## Looking through sheets that contain tin for a given minimum direct gap

The task is to find, among 11 sheets that contain tin, one with a minimum direct gap of 2.368 eV (within 0.070 eV). Candidates are calculated one by one using PBE+D3(BJ) in VASP 6.6.1. From earlier calculations, we already know the mean nearest-neighbour distance of every candidate. The table lists them.

```
candidate,form,mean nearest-neighbour distance (Å)
GeSn3Se4S4,2 layers,2.56
SnO,5 layers,2.24
ZnSn5O6,single layer,2.14
GeSnS4,2 layers,2.46
SnPbI6,single layer,2.95
SnPbO2,single layer,2.28
ZnSnO2,single layer,2.07
CdSn3O4,single layer,2.19
TiSn2S6,2 layers,2.50
ZnSnBr6,3 layers,2.63
ZrSnSe3S,single layer,2.62
```

For sheets that contain tin, the mean nearest-neighbour distance and the minimum direct gap have mostly moved in opposite directions in earlier results. So we pick candidates with that in mind. First up is SnPbI6, with a minimum direct gap of 0.917 eV. Since the result is too low, we turn to SnPbO2, which has a smaller mean nearest-neighbour distance (2.28 Å). It gives 2.536 eV. Since the result is too high, we turn to GeSnS4, which has a larger mean nearest-neighbour distance (2.46 Å). It gives 1.131 eV. The search stops here without a match. Going by the results so far and the rule behind the search, the crystal we want should have a mean nearest-neighbour distance between 2.28 Å and 2.46 Å, but none of the untried candidates falls in that range. The closest result was for SnPbO2, at 2.536 eV.